**Tuning the effective hole mass of ZnCdSn2O4 (Imm2) by pressure**

The aim was to find the pressure at which ZnCdSn2O4 (Imm2) attained an effective hole mass of 0.45 mₑ within 0.01 mₑ. Calculations were performed with r2SCAN+D3(BJ) in GPAW 26.7.0. Only the settings 0, 1.5, 3 and 6 GPa were available for the calculations.

The first run, at 0 GPa, gave 0.62 mₑ.

An extreme setting was used first, and its result was too high. This left settings on one side only. Of these, 1.5 GPa was calculated next, with a result of 0.52 mₑ.

A straight line through the last two runs reached the target at about 2.6 GPa. The nearest available setting, 3 GPa, gave 0.45 mₑ.

With this value within the tolerance, the search ended.